## Selecting from crystals that contain silicon by mean nearest-neighbour distance

Which of the 12 crystals that contain silicon reaches a mean nearest-neighbour distance of 2.651 Å, within 0.010 Å? To answer this, HSE06 calculations in the unnamed code are run for one candidate at a time.

The following table gives the mean atomic mass of each candidate, which is already known.

```
candidate    structure  mean atomic mass (u)
Cu2HgSiSe4       I-42m                 83.96
Cu2HgSiTe4       I-42m                108.27
HfTiSi3Ge           C2                 63.87
TiPtSiGe        Pmn2_1                 85.92
TiPd3Si8         Pm-3m                 49.32
CoNi2Mo2Si4       P3m1                 53.40
Mg2SiGeAs4         I-4                 56.13
HfTaSi            Fmmm                129.17
TiWSi2Ge2         F222                 72.19
SiSn              P3m1                 73.40
SrCu2SiS4        I-42m                 46.38
RuSi             P2_13                 64.58
```

Among crystals that contain silicon, a higher mean atomic mass has mostly gone with a larger mean nearest-neighbour distance in earlier results. The choice of candidates follows this trend.

A first calculation, for RuSi, yields a mean nearest-neighbour distance of 2.362 Å. Since the result is below the target, the next candidate has a higher mean atomic mass. The choice is HfTaSi (129.17 u), which gives 2.657 Å. This crystal is the one the search was looking for, found after two runs.